Out of 12 crystals of four elements, I wanted one whose formation energy came to -0.42 eV/atom within 0.07 eV/atom. I ran PBEsol calculations in VASP, one candidate after another. Values of mean nearest-neighbour distance for all candidates were available from earlier calculations, as follows:

| candidate | mean nearest-neighbour distance (Å) |
|---|---|
| AlRuBi2O6 (P4/mmm) | 2.052 |
| SmFeNiSn2 (I-4m2) | 2.682 |
| Y6AlGaN8 (C2/m) | 2.314 |
| AlGa2InP4 (P-42m) | 2.390 |
| Al3InSb2As2 (Pmm2) | 2.559 |
| YSc4AlN6 (Pm) | 2.186 |
| Na6WPbO8 (P2) | 2.116 |
| AlGaAsP (Pmc2_1) | 2.382 |
| InTlAg2I4 (I422) | 3.004 |
| Ta2NbAl2W3 (C2) | 2.592 |
| TiCoCuO4 (Imma) | 1.940 |
| Al2Ga3Bi3O12 (R3) | 1.962 |

I relied on a trend seen in earlier results for crystals of four elements: a larger mean nearest-neighbour distance mostly came with a higher formation energy.

My first pick was Ta2NbAl2W3, with a result of -0.11 eV/atom. The result was above the target, so the next candidate needed a smaller mean nearest-neighbour distance. I chose AlGa2InP4 (2.390 Å), which gave -0.38 eV/atom. The result was within the tolerance, so the search among the crystals ended here after two runs.